I search for the pressure that gives SnTe (CsCl type) a density of states near the Fermi level of 0.64 states/eV per atom (tolerance 0.01 states/eV per atom), calculating with r2SCAN in VASP. Runs are possible at 0, 2, 4 and 8 GPa only, so I have to work with those points.

The first setting I try is 0 GPa. Result: 0.66 states/eV per atom.

Result of the first run too high, and that run used the extreme setting at its end of the range. So I can only move one way. 4 GPa gives 0.61 states/eV per atom.

A straight line through the last two runs reaches the target at about 1.6 GPa. The nearest available setting is 2 GPa, which gives 0.64 states/eV per atom.

This is close enough to 0.64 states/eV per atom, and the search ends.